# Finding the strain along [001] under uniaxial stress that gives Si3GeO8 (Pmmm) the wanted band gap

Which strain along [001] under uniaxial stress gives Si3GeO8 (Pmmm) a band gap of 3.996 eV, within 0.007 eV? Calculations with PBE in FLEUR MaX-R8.1 settle this. We take the structures from an earlier relaxation with PBEsol. Only -1.5, -1, -0.5 and 0 % are available as settings for the runs.

We start at 0 % and get 3.949 eV. We begin at the edge of the range and get a value that is too low. This leaves one direction open, so we continue with −0.5 % and obtain 3.997 eV. This lies within the tolerance, so the search stops here after two runs. To hit 3.996 eV exactly, interpolation between the runs points to about −0.490 %.